Matching a wanted density in Bi2Te2S (R-3m) by changing the share of Te replaced by Se

The question is at which share of Te replaced by Se the density of Bi2Te2S (R-3m) reaches 7.36 g/cm³, within 0.01 g/cm³. I answer it with r2SCAN+D3(BJ) calculations in VASP 6.6.1. I can run the calculations at 0, 25, 50, 75 and 100 % and at no other settings.

The first run, at 25 %, gives 7.31 g/cm³.

That is too low, and one run does not tell me which way to go, so I make a second run at 75 %. It gives 7.24 g/cm³.

Since the last step moves away from the target, I run 0 % instead and get 7.36 g/cm³.

This meets the target 7.36 g/cm³ within the tolerance, so no further runs are needed.